Which of 15 crystals of four elements has a minimum direct gap of 1.727 eV, within 0.200 eV? The minimum direct gap is calculated with mBJ in VASP, one candidate at a time. All crystal structures are those relaxed with PBEsol before the present runs. Each candidate with its known mean atomic mass:

| candidate | mean atomic mass (u) |
|---|---|
| ZnHgPI (Pmm2) | 106.0 |
| AlGaCu2O4 (P-3m1) | 36.0 |
| YTaSi2O8 (I-4m2) | 37.8 |
| ZnBe2Cd3Se6 (P1) | 74.5 |
| HfZn2GeO6 (R3) | 47.8 |
| Sc2AlGaO6 (P-6m2) | 28.3 |
| TiCdH2O4 (Pm) | 28.3 |
| Sc5GaInN7 (Cm) | 36.2 |
| Zn2HgSe2S (I-4m2) | 86.9 |
| ZnSnAsP (I2_12_12_1) | 72.5 |
| MgCdHgS3 (P3m1) | 72.2 |
| LiLaTe2O8 (I-4) | 44.1 |
| Mg2ZrSnO6 (Fm-3m) | 35.5 |
| Ba2YTaO6 (P4/mmm) | 64.1 |
| YScSi2O7 (C2) | 27.5 |

The candidates are crystals of four elements. Earlier results for crystals of four elements indicate that a higher mean atomic mass mostly comes with a smaller minimum direct gap, and this guides which candidate is tried.

1. A first calculation for Sc2AlGaO6 yields 5.437 eV.
2. Too high: the search moves to a higher mean atomic mass, choosing Zn2HgSe2S (86.9 u). The result is 1.650 eV.

This matches the target of 1.727 eV within the tolerance, so the crystal is the one looked for.